# Screening crystals that contain nickel for a target bulk modulus

The question is which of 17 crystals that contain nickel has a bulk modulus of 122 GPa, within 3 GPa. I answer it by calculating the candidates one after another with PET-OMat-S in UPET 0.3.1. For each candidate, the volume per atom from earlier calculations is listed below.

```
candidate     structure  volume per atom (Å³)
Co2Ni2Si7Ge        Fmm2                  13.3
NiIrGe2          P2_1/m                  15.0
CdNi2O4          I4_1/a                  11.5
In3Ni6Cu2Ag       P-6m2                  16.0
Al4Ni2CuAg       P4/mmm                  13.3
MnFe5CoNi        P4/mmm                  11.3
Ni3Pd             P-3m1                  12.1
Ti3NiSi8           Cmmm                  15.7
Lu2FeNi3B4C2       C222                  10.6
Co5Ni2Pt3          P3m1                  12.6
Al2NiAu            P3m1                  15.1
FeNi2C               Cc                   9.9
MnFeNi4Pt2         Pmm2                  12.5
Ni3Pt3Pb2         P-4m2                  15.8
Ni3PtSiGe          P3m1                  12.3
Ti2Ni2SiGe       P2_1/m                  13.6
Fe2Ni2Ru           I4mm                  11.8
```

To choose the next candidate, I relied on earlier results for crystals that contain nickel: in these, a larger volume per atom mostly comes with a lower bulk modulus.

The first candidate is Fe2Ni2Ru, with a bulk modulus of 177 GPa.

Above target, so the next candidate is Al2NiAu, with a larger volume per atom of 15.1 Å³. It gives 120 GPa.

With this result, I have found the crystal I was looking for, after two runs.